Selecting from crystals that contain indium by band gap

Among 12 crystals that contain indium, one with a band gap within 0.100 eV of 2.609 eV is sought. Calculations with MS2 in GPAW are run for one candidate at a time. Before these calculations, the crystal structures had been relaxed with r2SCAN. The following table lists the known mean atomic mass of each candidate.

| candidate | structure | mean atomic mass (u) |
|---|---|---|
| InTlTe2 | I4/mcm | 143.60 |
| Ga2InSbAsP | Pmn2_1 | 80.32 |
| Sc3Al2InN6 | Cm | 32.31 |
| Al5InN6 | P4/mmm | 27.81 |
| Ga2In2AsN3 | P3m1 | 60.75 |
| InF3 | R-3c | 42.95 |
| LiInO2 | I4_1/amd | 38.44 |
| InIr3 | Cu3Au type | 172.87 |
| Nb3In | Pm-3n | 98.38 |
| AlGa4InAs6 | P3m1 | 72.52 |
| InBN2 | P-4m2 | 38.41 |
| KInP2S7 | C2 | 40.03 |

For crystals that contain indium, earlier results suggest that the band gap is mostly smaller where the mean atomic mass is higher. Candidates are chosen with this in mind.

The search begins with InBN2, which gives 0.939 eV. Since the value is below the target, a candidate with a lower mean atomic mass is chosen: Al5InN6, at 27.81 u. Its result is 2.625 eV. The search ends here, since this crystal meets the target of 2.609 eV.